# Shear strain between [0001] and [11-20] as a handle on the mean nearest-neighbour distance of In2O3 (R-3)

At which shear strain between [0001] and [11-20] does the mean nearest-neighbour distance of In2O3 (R-3) come to 2.142 Å, within 0.001 Å? Calculations with MACE-MPA-0 in MACE answer this. For this exercise, the available settings are limited to 0, +1.8, +3.6 and +5.4 %.

We start at 0 % and obtain 2.152 Å. Since the starting setting was an extreme one and its result came out too high, the search can only move in one direction. Trying +1.8 % gives 2.148 Å.

Continuing in the same direction, a run at +3.6 % yields 2.145 Å. Drawing a straight line through the last two results gives an estimate of about +5.4 %. We run at +5.4 %, the nearest available setting, and get 2.141 Å. The target of 2.142 Å is now met within the tolerance, and the search is complete.